Our task is to find, among 9 crystals that contain thallium, a crystal whose maximum zone-centre phonon frequency without LO shift is 270 cm⁻¹, within 20 cm⁻¹. We use PET-MAD-S 1.6 in UPET and calculate one candidate after another. Before we start, it helps to look at the volume per atom of each candidate. These values come from earlier calculations:

```json
[
  {"candidate": "LiTl2Bi", "structure": "Heusler", "volume per atom (Å³)": 28.93},
  {"candidate": "Tl2IBr", "structure": "P4/mmm", "volume per atom (Å³)": 35.41},
  {"candidate": "Tl2BrCl", "structure": "P4mm", "volume per atom (Å³)": 30.22},
  {"candidate": "Lu2ScTl9", "structure": "P-3m1", "volume per atom (Å³)": 25.33},
  {"candidate": "Tl2CuAgTe4", "structure": "I-4", "volume per atom (Å³)": 33.21},
  {"candidate": "VTlF8", "structure": "Amm2", "volume per atom (Å³)": 13.34},
  {"candidate": "TlCuSeS", "structure": "P-4", "volume per atom (Å³)": 23.82},
  {"candidate": "CsRbTlSbCl6", "structure": "F-43m", "volume per atom (Å³)": 35.64},
  {"candidate": "Na2TlWF6", "structure": "Fm-3m", "volume per atom (Å³)": 19.61}
]
```

For crystals that contain thallium, a larger volume per atom mostly goes with a lower maximum zone-centre phonon frequency without LO shift, as earlier results show. That helps us decide which candidate to try.

First we calculate Lu2ScTl9 and get a maximum zone-centre phonon frequency without LO shift of 132 cm⁻¹.

The value is below the target. We move to a smaller volume per atom and pick Na2TlWF6, with 19.61 Å³, which gives 467 cm⁻¹.

The linear estimate from the last two results is a volume per atom of about 22.97 Å³. Among those left, TlCuSeS is nearest at 23.82 Å³, and its result is 289 cm⁻¹.

This crystal matches the target of 270 cm⁻¹, so we are done after three runs.